# Locating the strain along [1-100] under uniaxial stress at which CdZnS2 (P3m1) attains a prescribed mean nearest-neighbour distance

This section follows a search for the strain along [1-100] under uniaxial stress that gives CdZnS2 (P3m1) a mean nearest-neighbour distance of 2.4035 Å, within 0.0007 Å, the mean nearest-neighbour distance being calculated with PET-OMat-S in UPET. Only the settings -3.6, -2.4, -1.2 and 0 % are open to calculation, which means that the value in question has to be located within this fixed set.

Starting at -3.6 %, one obtains 2.3990 Å. It is known that stretching a crystal usually moves its atoms apart. With the current value too low, this fixes the side on which the search must continue, and the run with -2.4 % returned 2.4033 Å. This meets the target 2.4035 Å within the tolerance, which concludes the search after two runs.